At which biaxial strain in the (0001) plane would the mean nearest-neighbour distance of CoNiO2 (R-3m) come to 2.070 Å, within 0.002 Å? We answered this with rigid-ion Morse runs in LAMMPS. The available runs covered -3.6, -2.4, -1.2 and 0 % and no other settings.

At 0 %, the first result was 2.104 Å. The value was too high. Since stretching a crystal usually moves its atoms apart, the next run used -1.2 %, which gave 2.093 Å. A linear estimate from the last two runs put the target near -3.7 %, so we ran at -3.6 %, the closest setting available. It gave 2.071 Å. It was within the tolerance, so the search stopped there.